To identify a crystal with a Debye temperature of 274.47 K (tolerance 9.00 K) among 13 crystals that contain arsenic, PBE calculations were run in VASP 6.6.1 for one candidate at a time.

For all candidates, the mean atomic mass had been determined previously. The values are listed below.

```
candidate            mean atomic mass (u)
Ga5SbAs2P2 (R3m)                       68
Ga4SbAsP2 (P-42m)                      67
Ga5Sb2As2P (Imm2)                      77
AlB2AsP2 (P3m1)                        31
AlGa2As3 (P3m1)                        65
In4SbAsP2 (R3m)                        90
Ga3BiAs2 (I-4m2)                       95
Al3InSb2AsP (Pmm2)                     68
Ti4Co4SbAs3 (P-43m)                    64
Al2In2SbAs2P (Pm)                      73
Al2In2SbAs2P (Pmm2)                    73
Na3As (P6_3/mmc)                       36
AlGaIn2As4 (Pmm2)                      78
```

The choice was guided by earlier results for crystals that contain arsenic, in which a higher mean atomic mass mostly went with a lower Debye temperature. The search began with Al2In2SbAs2P (Pm), which gave 287.69 K. The result was too high, so a crystal with a higher mean atomic mass was chosen next: Ga5Sb2As2P, with a mean atomic mass of 77 u. It gave 299.76 K. For Ga5Sb2As2P, the value moved away from the target in spite of the rule of thumb. Other factors besides the mean atomic mass evidently played a role, and further candidates were calculated. Since the value exceeded the target, the next candidate had a higher mean atomic mass. This was AlGaIn2As4 (78 u), which gave 277.82 K. This crystal was therefore the one sought, and the search ended.